### Screening crystals that contain niobium for a desired density of states near the Fermi level

The question considered here is which of 14 crystals that contain niobium reaches a density of states near the Fermi level of 1.152 states/eV per atom to within 0.040 states/eV per atom. Calculations in VASP 6.6.1 with TPSS address it, candidate by candidate. The crystal structures used in these calculations had previously been relaxed with PBEsol.

For all candidates, the mean atomic mass is known in advance and is given below.

```
candidate	structure	mean atomic mass (u)
TaNbAl6	P4/mmm	54.47
Hf2NbO6	P-3m1	60.65
NbCrGe	P-62m	72.51
NbAlSe2O2	Cmmm	51.64
NbV2Si6	C222	40.37
TiNbRh4	F-43m	92.07
TaNbMo2	P2/m	116.44
ScNbFe2Mo2	Imm2	73.58
TaNbN2	P4/mmm	75.47
ZrNbPb2O6	P4mm	69.45
Sr2ZrNbO6	P4/mmm	45.54
Ta3Nb3Sn2	Pmm2	132.37
Nb2CoCu	Pm	77.07
BaNbO3	cubic perovskite	55.65
```

Earlier results for crystals that contain niobium show that those with a higher mean atomic mass mostly also have a higher density of states near the Fermi level. This tendency guides the choice of candidates here. The search begins with NbCrGe, for which the calculation gives 0.562 states/eV per atom. The result is below the target, which points to a crystal with a higher mean atomic mass. For TaNbMo2, with a mean atomic mass of 116.44 u, the value obtained is 0.642 states/eV per atom. This value is too low, so a crystal with a higher mean atomic mass is considered next: Ta3Nb3Sn2, whose mean atomic mass is 132.37 u. It gives 1.141 states/eV per atom. With this result, the crystal sought has been found, the target of 1.152 states/eV per atom having been met after three runs.